A surface energy of 1.78 J/m², within 0.06 J/m², is sought among 10 films with (10-10) faces, calculating the candidates one by one with PBEsol in GPAW. Earlier calculations supply the mean nearest-neighbour distance of the candidates, which the table below collects.

| candidate | crystal structure | film | mean nearest-neighbour distance (Å) |
|---|---|---|---|
| Al2Cu(10-10) | CdI2 type | 12.3 Å | 2.4849 |
| Cu(10-10) | hcp | 6.6 Å | 2.4693 |
| ScInN2(10-10) | R-3m | 3.8 Å | 2.1236 |
| CrPtSb2(10-10) | P-3m1 | 7.1 Å | 2.6814 |
| Sn2PbSe2S(10-10) | P-3m1 | 10.9 Å | 2.7692 |
| InAs(10-10) | wurtzite | 11.2 Å | 2.6025 |
| MgZnSe2(10-10) | P6_3mc | 3.5 Å | 2.3950 |
| PtSn(10-10) | NiAs type | 10.7 Å | 2.6989 |
| MoP(10-10) | NiAs type | 8.3 Å | 2.3746 |
| Sr(10-10) | hcp | 14.5 Å | 4.1308 |

Earlier results for films with (10-10) faces show that those with a larger mean nearest-neighbour distance mostly have a lower surface energy. The choice of candidate follows this rule.

1. The calculation for MgZnSe2(10-10), taken first, yields 0.36 J/m².
2. This result is too low, so a crystal with a smaller mean nearest-neighbour distance is taken next: ScInN2(10-10), with a mean nearest-neighbour distance of 2.1236 Å. It gives 1.79 J/m².

The result meets the target of 1.78 J/m² within the tolerance, so this is the crystal sought.